Search over number of layers for WSe2 (P6_3/mmc), target band gap 1.855 eV within 0.040 eV, using HSE06@PBE in GPAW. Structures were relaxed beforehand with rev-vdW-DF2. The settings are limited to 1, 2, 3 and 5 layers.

First run at 1 layer: 2.197 eV.

Value too high at the extreme setting of the first run. That leaves settings on one side only. Next: 2 layers, giving 1.828 eV. That meets the target of 1.855 eV within tolerance after two runs. Search complete.